Screening films with (100) faces that contain sulfur by work function

The task is to find, among 11 films with (100) faces that contain sulfur, one with a work function of 4.86 eV within 0.05 eV. Each candidate is calculated in turn with PBEsol in Quantum ESPRESSO 7.5. Given data: the mean nearest-neighbour distance of every candidate, taken from earlier calculations.

\begin{tabular}{lrrr}
\hline
candidate & crystal structure & film & mean nearest-neighbour distance (Å) \\
\hline
PdSeS(100) & Pca2\_1 & 11.6 Å & 2.27 \\
Pd4S(100) & P-42\_1c & 10.2 Å & 2.30 \\
CoSbS(100) & Pmn2\_1 & 7.2 Å & 2.21 \\
MnTeS(100) & Pca2\_1 & 5.9 Å & 2.36 \\
Cr2SO3(100) & – & 9 Å, S at the surface & 1.89 \\
VBS4(100) & I-4 & 12.6 Å & 1.94 \\
Pb6SeS5(100) & C2/m & 6.3 Å & 2.86 \\
BaFe2S2O(100) & Pmmn & 7.7 Å & 2.07 \\
Ir2SO3(100) & – & 9 Å, S at the surface & 2.00 \\
Pb3Se2S(100) & Immm & 6.4 Å & 2.90 \\
Cd5Se4S(100) & Immm & 5.9 Å & 2.73 \\
\hline
\end{tabular}

To choose the next candidate, use the trend seen earlier for films with (100) faces that contain sulfur: those with a larger mean nearest-neighbour distance mostly have a smaller work function.

The first candidate is MnTeS(100), with a work function of 4.58 eV. That is too low, so a crystal with a smaller mean nearest-neighbour distance comes next: CoSbS(100), with a mean nearest-neighbour distance of 2.21 Å. It gives 4.85 eV. Match found. The search is complete after two runs.